The search looks among 14 zirconium vacancies for one with a defect formation energy of 4.55 eV, within 0.30 eV. Candidates are calculated one by one with PBE in the unnamed code.

Below is the outward shift of the neighbours of each candidate, taken from earlier calculations.

```
candidate   crystal structure                                                               defect  mean outward shift of neighbours (Å)
ZrTe5                       –                                  Zr vacancy, sheet, cell of 35 atoms                                -0.131
ZrPt3Si4                   Pm                                         Zr vacancy, cell of 31 atoms                                -0.159
ZrTaIr2Si2             Pmn2_1                                         Zr vacancy, cell of 23 atoms                                -0.053
Zr3Ta2C5                 R-3m                           Zr vacancy (site 2 of 2), cell of 29 atoms                                 0.071
ZrGeTe4                Cmc2_1                                         Zr vacancy, cell of 35 atoms                                -0.014
ZrSO                   P4/nmm                                         Zr vacancy, cell of 47 atoms                                 0.116
Zr3Au                   Pm-3n                                         Zr vacancy, cell of 31 atoms                                -0.040
ZrTi2C3                 P-3m1                                         Zr vacancy, cell of 23 atoms                                 0.066
YZr2Hf                   P3m1                           Zr vacancy (site 2 of 6), cell of 47 atoms                                -0.039
Zr3TiN2                  Amm2                           Zr vacancy (site 1 of 2), cell of 23 atoms                                 0.085
ZrCo2Si2                 Fmmm  Zr vacancy, −1% biaxial strain in the (110) plane, cell of 24 atoms                                -0.004
Zr6HfC2N5                  Cm                           Zr vacancy (site 5 of 6), cell of 27 atoms                                 0.113
ZrSi2                    Cmcm                                         Zr vacancy, cell of 29 atoms                                -0.123
Zr3NbO8                  Pmm2                           Zr vacancy (site 1 of 2), cell of 23 atoms                                 0.274
```

Among zirconium vacancies, a larger outward shift of the neighbours has mostly gone with a higher defect formation energy in earlier results. The search uses this to pick the next candidate.

The Zr vacancy in ZrSi2 comes first and gives a defect formation energy of 1.69 eV. The result falls short of the target. The Zr vacancy in ZrGeTe4, whose outward shift of the neighbours is larger at -0.014 Å, follows and gives 4.58 eV. This crystal satisfies the target, and no further candidates are needed.